A wanted mean nearest-neighbour distance sought among crystals that contain iron

The search concerns 9 crystals that contain iron, of which one with a mean nearest-neighbour distance of 2.3989 Å (within 0.0200 Å) is wanted. Each mean nearest-neighbour distance is calculated separately with r2SCAN in the unnamed code. Known values of the mean atomic mass are given for all candidates in the following table.

```
candidate           mean atomic mass (u)
FeNiSi4 (R-3m)                      37.8
FeCoNi4Pt3 (Cm)                    103.9
SrLuFe2O5 (P4/mmm)                  50.5
FeCo2Pb (Heusler)                   95.2
FeNi4Pt3 (I4/mmm)                  109.5
MnFe3CoNi3 (Pmm2)                   57.2
MnFe3 (P-6m2)                       55.6
FePd4Pt3 (I4/mmm)                  133.3
FeNiF4 (Cmmm)                       31.8
```

Earlier results for crystals that contain iron show that a higher mean atomic mass mostly goes with a larger mean nearest-neighbour distance. This is used to guide the choice.

For FeCo2Pb, taken first, the mean nearest-neighbour distance is found to be 2.6307 Å. This is too high, so a crystal with a lower mean atomic mass is taken next: MnFe3, with 55.6 u. It gives 2.3897 Å. For MnFe3, the result of 2.3897 Å meets the target of 2.3989 Å. The search required two runs.